What strain along [0001] under uniaxial stress gives Sc2AlGa3N6 (P3m1) a band gap of 1.31 eV, within 0.01 eV? PBEsol calculations in Quantum ESPRESSO provide the answer. The choice is limited to -2, -1, 0, +1 and +2 %, since runs are possible only there.

Starting at 0 %, the value is 1.34 eV. A second run is needed to find the direction, as the value is too high. At -1 % it gives 1.36 eV.

The value moved away from the target, so the search turns to +1 %. It gives 1.31 eV. That lies close enough to the target of 1.31 eV, and the search stops here.